The aim of this search is to find the share of Hf replaced by Ti at which the volume per atom of ZrHf3O8 (I-42m) reaches 10.86 Å³, within 0.04 Å³. The question is answered with PBEsol+U calculations in the unnamed plane-wave code. For this question, the available settings are 0, 33.3, 66.7 and 100 %. Runs at any setting in between cannot be made.

The first calculation, at 66.7 %, gives 10.59 Å³.
The value lies below the target. Since one run alone does not indicate the direction to take, a second calculation is done at 100 %, which gives 10.15 Å³.
A straight line through the last two results reaches the target at about 46 %. The nearest available setting is 33.3 %, which gives 10.83 Å³.
This is close enough to the target to end the search, which took three runs in total.